Screening crystals that contain lead for a target shear modulus

Here we look for a crystal among 13 crystals that contain lead with a shear modulus of 36.6 GPa, within 1.0 GPa, calculating the shear modulus with PET-OMat-S in UPET candidate by candidate. Here are the candidates together with their mean nearest-neighbour distance, as found in earlier calculations.

| candidate | structure | mean nearest-neighbour distance (Å) |
|---|---|---|
| GePb3C2 | Imm2 | 2.42 |
| ZrCu2PbTe4 | Pm | 2.69 |
| BaPb2S3 | P-3m1 | 3.06 |
| Si4PbC5 | I-4m2 | 1.94 |
| Li2MgGe2Pb | R3m | 2.71 |
| Ge2SnPb | R3m | 2.72 |
| Sn2PbSe2S | P-3m1 | 3.00 |
| Fe3GePb2 | P-6m2 | 2.56 |
| LaRu3Pb2 | P6/mmm | 2.85 |
| Si5GePb2 | Cmm2 | 2.49 |
| GePb3S4 | P4/mmm | 2.84 |
| Si5Pb | P3m1 | 2.41 |
| Hg3PbTe4 | Pm-3m | 3.14 |

Earlier results for crystals that contain lead show that those with a larger mean nearest-neighbour distance mostly have a lower shear modulus, which helps guide the choice. A first calculation for Si5GePb2 yields a shear modulus of 30.2 GPa. That is too low, so the next candidate has a smaller mean nearest-neighbour distance: GePb3C2, with 2.42 Å. It gives 32.7 GPa. Since the result is below the target, a crystal with a smaller mean nearest-neighbour distance comes next. Si5Pb, at 2.41 Å, gives 35.7 GPa. This is the crystal that was being looked for, so the search ends here.